I searched for the strain along [001] under uniaxial stress at which the volume per atom of BN (zinc blende) comes to 6.005 Å³, with a tolerance of 0.007 Å³, running PBEsol in ABINIT. Runs are only possible at 0, +1.2, +2.4 and +3.6 %, so I'll stick to those.

First I tried 0 %. That gives 5.867 Å³.

So far the value is too low. We know that stretching a crystal usually gives it more volume, so the next setting I tried was +2.4 %. It gave 5.958 Å³.

The straight line through the last two results hits the target around +3.6 %. The closest setting is +3.6 %, and that gives 6.006 Å³.

That falls inside the tolerance, and the search took three runs in total.